The band gap of crystals that contain germanium and the search for a target value

For a set of 11 crystals that contain germanium, the task is to find one with a band gap of 0.439 eV, within 0.040 eV. Candidates are calculated one by one with LDA in CP2K.

Earlier calculations provide the mean nearest-neighbour distance of each candidate, as listed below.

```
candidate,structure,mean nearest-neighbour distance (Å)
SiGe,I-4m2,2.543
Ge15Sn,P3m1,2.429
GeSnC2,R3m,2.006
Si13Ge,R3,2.335
RbKGe2O3,R-3m,2.139
CdGeAs2,Aem2,2.444
Si11Ge,P-4m2,2.337
ZrGe,Pnma,2.655
Sc2GeSb2Te7,P3m1,2.895
Ge3PbO8,C2/m,1.892
MgGeO3,R-3,1.879
```

Earlier results for crystals that contain germanium show that those with a larger mean nearest-neighbour distance mostly have a smaller band gap. This was used to guide the choice of the next candidate.

Starting with ZrGe, the calculated band gap is 0.000 eV. The value lies below the target. The next candidate, SiGe, has a smaller mean nearest-neighbour distance of 2.543 Å and gives 0.000 eV. Too low, so a crystal with a smaller mean nearest-neighbour distance is tried: CdGeAs2, at 2.444 Å, which gives 0.000 eV. This is too low, so a crystal with a smaller mean nearest-neighbour distance is next: Si13Ge, whose mean nearest-neighbour distance is 2.335 Å. It gives 0.511 eV. The last two results give a linear estimate of about 2.350 Å for the mean nearest-neighbour distance. Among the candidates left, Si11Ge is closest with 2.337 Å, and its result is 0.461 eV. This crystal meets the target within the tolerance, which ended the search after five runs.